This search asks which biaxial strain in the (100) plane gives Cd2CuO3 (Immm) a mean nearest-neighbour distance of 2.042 Å, to within 0.001 Å. Each step is a PBEsol calculation in VASP 6.6.1. We can compute the crystal only at -0.5, 0, +0.5 and +1 %.

At 0 %, the calculation returns 2.033 Å. So far the result is too low, and physics points the way: stretching a crystal usually moves its atoms apart. The search therefore tries +1 % and obtains 2.052 Å. A straight line through the last two runs reaches the target at about +0.47 %. The nearest available setting is +0.5 %, and it gives 2.042 Å. The value falls inside the tolerance around the target, which ends the search after three runs.

The following table collects each calculation from the text, in the sequence in which it ran.

| strain (%) | mean nearest-neighbour distance (Å) |
|---|---|
| 0 | 2.033 |
| 1 | 2.052 |
| 0.5 | 2.042 |